Using the unnamed code with HSE03, we search for the pressure at which the band gap of Li5BrCl4 (I4/mmm) equals 7.258 eV, allowing 0.005 eV. The crystal structures were relaxed beforehand with PBEsol. Runs can be performed at 0, 4, 8, 12 and 16 GPa, but not at any intermediate setting.

A first run at 12 GPa gives 7.269 eV. The value is above the target. A second run at 4 GPa is needed to find the direction, and gives 7.230 eV. A linear estimate from the last two results points to about 9.7 GPa, so we run at 8 GPa and obtain 7.256 eV. That result meets the target of 7.258 eV within the tolerance, and we stop after three runs.